## Search over pressure for a target volume per atom in CrB2 (P6/mmm)

Goal: find the pressure at which CrB2 (P6/mmm) has a volume per atom of 7.412 Å³ within 0.020 Å³, using MACE-MPA-0 calculations in MACE. Runs are possible only at 0, 4, 8 and 16 GPa.

Starting at 0 GPa yields 7.520 Å³.

It is known that pressure lowers the volume per atom. With the current value too high, that points to 4 GPa, and the run there gives 7.404 Å³.

This falls within the tolerance, so the search for 7.412 Å³ ends with two runs.